The question here is which of 17 crystals that contain phosphorus has a density of states near the Fermi level of 0.62 states/eV per atom, within 0.02 states/eV per atom. The density of states near the Fermi level is calculated with PBE+D3(BJ) in VASP, one candidate at a time. The table below lists the mean nearest-neighbour distance of each candidate, taken from earlier calculations.

\begin{tabular}{lrr}
\hline
candidate & structure & mean nearest-neighbour distance (Å) \\
\hline
AlAuPI & R3m & 2.63 \\
Zn2HgAsP & P4mm & 2.52 \\
TiPBr & Pmmn & 2.48 \\
Ba2P & R-3m & 3.15 \\
BiP & zinc blende & 2.78 \\
MgCrPCl & R3m & 2.49 \\
ScNbP2Cl2 & P-6m2 & 2.60 \\
Ag2PH2Cl & Amm2 & 1.99 \\
HfPbPN & R3m & 2.44 \\
NbSbP2I2 & P-6m2 & 2.75 \\
BPTe4 & I222 & 2.32 \\
NbAlP2Cl2 & P2/m & 2.47 \\
P5I2 & R-3m & 2.54 \\
Ti2PTe2 & R-3m & 2.57 \\
AlSbPN & P3m1 & 2.21 \\
ScTl2AsP2 & P-6m2 & 2.62 \\
WPI & P6\_3mc & 2.55 \\
\hline
\end{tabular}

For crystals that contain phosphorus, a larger mean nearest-neighbour distance mostly goes with a higher density of states near the Fermi level, as earlier results show. We use this to choose among the candidates.

Starting with TiPBr, we obtain 0.21 states/eV per atom.

Being below the target, this points to a larger mean nearest-neighbour distance, so we try BiP at 2.78 Å. It yields 0.44 states/eV per atom.

The result is too low. Following the rule of thumb, we pick Ba2P, which has a larger mean nearest-neighbour distance of 3.15 Å, and obtain 0.62 states/eV per atom.

That settles the search: this crystal is the one that was looked for.